## Finding the pressure that gives KMg4As2P (P4/mmm) the lattice parameter a I want

The question is at which pressure the lattice parameter a of KMg4As2P (P4/mmm) reaches 4.3262 Å, within 0.0060 Å, and r2SCAN calculations in VASP are used to find it. Runs are only possible at 0, 1, 2, 3 and 4 GPa, so the answer has to come from one of those settings.

Starting at 3 GPa, the calculation yields 4.3013 Å. Because pressure usually shortens the lattice parameters, a result that is too low points toward 1 GPa. Running that setting gives 4.3559 Å. From a straight line through the last two runs, the target should be met at around 2.1 GPa. The closest setting is 2 GPa, and it gives 4.3272 Å. That falls within the tolerance, so no further runs are needed.